# Finding a crystal of a chosen linear thermal expansion coefficient at 300 K among crystals that contain sodium

The 16 candidates are crystals that contain sodium, and the aim is a linear thermal expansion coefficient at 300 K of 5.85 ×10⁻⁶/K within 1.00 ×10⁻⁶/K. Calculations use PET-OMAD-S in UPET, one candidate per run.

Values of bulk modulus from earlier calculations are given for each candidate in the table below.

\begin{tabular}{lr}
\hline
candidate & bulk modulus (GPa) \\
\hline
NaYSe2 (R-3m) & 38.4 \\
Na5Mg (P-62m) & 10.2 \\
K3NaMg4Sb4 (I4mm) & 23.7 \\
KNa3Cl4 (Pm-3m) & 23.0 \\
NaMg5 (P-62m) & 28.8 \\
NaAgCl2 (P4/mmm) & 42.0 \\
NaMgAs (P4/nmm) & 32.3 \\
NaLi3S2 (Pn-3m) & 36.4 \\
NaSbTe2 (R-3m) & 30.4 \\
Na2AgSn (F-43m) & 36.3 \\
Na4SeS (P4/mmm) & 25.0 \\
Na2In2Se3S (Cm) & 41.7 \\
Na7LiSe4 (P-43m) & 25.5 \\
Na3Sc2InS6 (C2/m) & 51.0 \\
NaNbO3 (R-3) & 79.2 \\
NaPN2 (I-42d) & 136.3 \\
\hline
\end{tabular}

Previous results for crystals that contain sodium indicate that a higher bulk modulus mostly comes with a smaller linear thermal expansion coefficient at 300 K. Candidates were chosen with this in mind. First candidate: KNa3Cl4. Result: 44.24 ×10⁻⁶/K. The result is too high, so a crystal with a higher bulk modulus is taken next: NaNbO3, with 79.2 GPa. It gives 14.12 ×10⁻⁶/K. To bring the result down, NaPN2 is calculated next, with a higher bulk modulus of 136.3 GPa. It gives 5.42 ×10⁻⁶/K. The target of 5.85 ×10⁻⁶/K is met by this crystal. The search is complete after three runs.